## Which biaxial strain in the (001) plane yields the wanted volume per atom for Li2TaNbO6 (I4mm)

Runs with PBEsol in ABINIT search for the biaxial strain in the (001) plane that brings the volume per atom of Li2TaNbO6 (I4mm) to 12.31 Å³, within 0.02 Å³. At -0.75, 0, +0.75 and +1.5 % a run is possible, and at no other setting.

Run one: -0.75 %, giving 12.21 Å³.

Because stretching a crystal usually gives it more volume, a value that is too low calls for a move toward 0 %. There the result is 12.30 Å³. This lies within the tolerance. Done in two runs.